**Which of the crystals that contain titanium has the wanted density**

Which of these 12 crystals that contain titanium has a density of 5.3 g/cm³, within 0.3 g/cm³? The density is calculated with PBEsol in GPAW, one candidate at a time. Each candidate's mean atomic mass is already available, as listed here.

| candidate | structure | mean atomic mass (u) |
|---|---|---|
| Ti2WMoC2 | P3m1 | 66.59 |
| Ti3Bi | P6_3/mmc | 88.15 |
| TiAl2Ag | P3m1 | 52.43 |
| TiSnS4 | Imma | 49.14 |
| Ti2CrSiC4 | P3m1 | 27.98 |
| TiCo8W3 | P-4m2 | 89.24 |
| TiW | R-3m | 115.85 |
| TiTaNbC3 | Imm2 | 59.63 |
| KScTi2O6 | Pmm2 | 27.58 |
| Ti2NiPtSi4 | Pm | 57.73 |
| Rb2Ti2Au2PN3 | Fmm2 | 73.36 |
| TiBeSi | P6_3/mmc | 28.32 |

As a guide, earlier results show that crystals that contain titanium with a higher mean atomic mass mostly have a higher density. A first calculation for Ti3Bi yields a density of 8.1 g/cm³. Too high. Moving to a lower mean atomic mass, the next choice is Ti2WMoC2 (66.59 u), which yields 9.0 g/cm³. This does not follow the rule of thumb: Ti2WMoC2 moves away from the target. Other factors besides the mean atomic mass play a part, so more candidates are tried. Since the result is above the target, a crystal with a lower mean atomic mass comes next. TiBeSi, at 28.32 u, gives 3.8 g/cm³. From a straight line through the last two points, the target corresponds to a mean atomic mass of roughly 39.36 u. Among the remaining crystals, TiSnS4 with 49.14 u comes closest. It gives 3.9 g/cm³. Too low. Moving to a higher mean atomic mass, the next choice is TiTaNbC3 (59.63 u), which yields 9.3 g/cm³. A straight line through the last two results puts the target at a mean atomic mass of about 51.86 u. Of the candidates left, TiAl2Ag comes nearest, at 52.43 u, and gives 5.4 g/cm³. So this is the crystal in question, and the search stops after six runs.